**Search of crystals of space group Pmm2 for a set value of density**

A density of 3.8 g/cm³, to within 0.4 g/cm³, is sought among 14 crystals of space group Pmm2. Each candidate in turn is calculated with PBEsol in VASP 6.6.1. For every candidate, the mean atomic mass is known in advance:

| candidate | mean atomic mass (u) |
|---|---|
| Mg4TeSe2S | 51.85 |
| NiCu4Ag3 | 79.56 |
| AgIrRu2 | 125.56 |
| PtRh2Mo | 124.21 |
| Cu3Pd3Sn2 | 93.41 |
| CoNiAsP | 55.88 |
| NbNiSi2 | 51.94 |
| Ba2Sr3CdO6 | 62.16 |
| LiHf2GaO6 | 52.96 |
| Si5Ge2C5 | 28.81 |
| HfTiNb2O8 | 45.01 |
| MoTeO6 | 39.94 |
| AlGaIn2Sb3As | 95.82 |
| Au3Sb | 178.17 |

The choice is guided by earlier results for crystals of space group Pmm2: within that group, those with a higher mean atomic mass mostly show a higher density.

The first candidate is PtRh2Mo, with a density of 14.5 g/cm³. Since the result exceeds the target, Si5Ge2C5 is chosen next for its lower mean atomic mass of 28.81 u. Its value is 3.9 g/cm³. This is the crystal sought, as its value is close enough to 3.8 g/cm³.